**Searching among crystals of space group P4/nmm for a crystal with a chosen volume per atom**

The question here is which of 10 crystals of space group P4/nmm has a volume per atom of 16.12 Å³, within 0.70 Å³. The volume per atom is calculated for one candidate at a time with PBE in the unnamed code.

Already known for every candidate, the mean atomic mass is given in the following table.

| candidate | mean atomic mass (u) |
|---|---|
| ZrTiN | 51 |
| TaO | 98 |
| Mg3SnO4 | 32 |
| Mg4FeO3 | 25 |
| WS | 108 |
| Sn4Se3 | 102 |
| Co2Si | 49 |
| CsTlAs | 137 |
| Ti4RuC | 51 |
| CoBiC | 93 |

Since, among crystals of space group P4/nmm, the volume per atom has mostly been larger where the mean atomic mass is higher, the workflow takes this into account when choosing the next candidate.

The first candidate is TaO, whose volume per atom comes out as 11.69 Å³. Since the result lies below the target, a crystal with a higher mean atomic mass is taken next: WS, at 108 u, which gives 15.84 Å³. The result matches the target of 16.12 Å³ within the tolerance, so the search stops with this crystal.